## A survey of crystals that contain lithium for a target minimum direct gap

Which of 11 crystals that contain lithium attains a minimum direct gap of 1.684 eV, within a tolerance of 0.100 eV? Candidates are calculated in turn, at the PBE level in Quantum ESPRESSO. From earlier work, the formation energy is available for each of the candidates, and is collected in the following table.

| candidate | formation energy (eV/atom) |
|---|---|
| LiBeP (P4/nmm) | −0.603 |
| LiNbO3 (C2/c) | −2.528 |
| Li7InO4 (C2/m) | −1.413 |
| Li7AuO4 (R-3m) | −1.434 |
| LiBeBi (P4/nmm) | −0.039 |
| Li4BrCl3 (R-3m) | −1.793 |
| LiTaO3 (Pnma) | −2.606 |
| Li8Te3O (Pm-3m) | −1.077 |
| Li2Se (antifluorite) | −1.271 |
| LiCuBrCl (R3m) | −1.074 |
| Li2TaNbSe6 (R3) | −0.756 |

Which candidate to try is decided with reference to crystals that contain lithium, for which earlier work shows that a higher formation energy is mostly accompanied by a smaller minimum direct gap.

The first candidate is LiCuBrCl, whose minimum direct gap comes out at 1.378 eV.

To raise the result, a candidate with a lower formation energy is needed, and Li2Se (−1.271 eV/atom) is calculated next, giving 3.388 eV.

The two most recent results, taken as lying on a straight line, indicate a formation energy of approximately −1.104 eV/atom. Li8Te3O, with −1.077 eV/atom, is closest to this and yields 1.658 eV.

The target of 1.684 eV is reached by Li8Te3O, at 1.658 eV, after three runs in all.